Which share of Sr replaced by Ca gives SrSe (rock salt) a mean nearest-neighbour distance of 2.9897 Å within 0.0080 Å? Calculations with PBEsol in VASP answer this. The accessible settings are limited to 0, 25, 75 and 100 %.

The first run, at 25 %, gives 3.0661 Å. The value is too high, but a single point gives no direction. At 75 % the result is 2.9845 Å. This is within the tolerance, so the search ends after two runs. Exactly 2.9897 Å would lie at about 71.8 %, interpolated between the runs.